Calculations with PBE in the unnamed plane-wave code are used to find the biaxial strain in the (010) plane at which the mean nearest-neighbour distance of ZrTiSi2 (Pmn2_1) comes to 2.514 Å, to within 0.003 Å. Calculations are available only at -2, -1, 0, +1 and +2 %.

At 0 %, the starting point, the calculation gives 2.545 Å. The value obtained so far is too high. Since stretching a crystal usually moves its atoms apart, the next setting is -1 %, which gives 2.530 Å. A linear estimate from the last two runs places the target at about -2.1 %. The run is made at -2 %, the nearest available setting, and gives 2.515 Å. This is within the tolerance of the target, and the search ends here.

The runs described above are listed below in the order in which they were carried out.

```
strain (%)  mean nearest-neighbour distance (Å)
0                                         2.545
-1                                        2.530
-2                                        2.515
```